The search covers 11 crystals that contain antimony and looks for an elastic constant C11 of 191.54 GPa, allowing 4.00 GPa. Candidates are calculated singly with PET-OMAD-S, using UPET.

The table below lists the volume per atom of each candidate, as known from earlier calculations.

| candidate | structure | volume per atom (Å³) |
|---|---|---|
| RhSb3 | Im-3 | 24.75 |
| CdSnSb2 | I-42d | 34.24 |
| KSnSb | P6_3mc | 35.57 |
| Al4Sb3As | R3m | 27.52 |
| In2SbP | R-3m | 23.82 |
| BSi2Sb | I-42d | 18.15 |
| AlGaSbAs | R3m | 25.62 |
| Ga5BiSb4 | I-4m2 | 29.11 |
| Ga5SbAs4 | I-4m2 | 23.81 |
| Ga7Sb4As3 | R3m | 26.00 |
| BiSbO4 | I4_1/a | 13.50 |

Among crystals that contain antimony, earlier results show that those with a larger volume per atom mostly have a lower elastic constant C11. This guides the choice of the next candidate. The search starts with RhSb3, and the calculation gives 176.64 GPa. This is too low, so the next candidate should have a smaller volume per atom. The choice is Ga5SbAs4, whose volume per atom is 23.81 Å³, and it gives 112.30 GPa. Here the rule of thumb fails: Ga5SbAs4 moves the result away from the target, showing that the volume per atom alone does not determine it. The workflow continues with another candidate. With the last result too low, BiSbO4 is chosen next for its smaller volume per atom of 13.50 Å³. Its calculation gives 189.61 GPa. The result matches the target of 191.54 GPa within the tolerance, so the search stops with this crystal.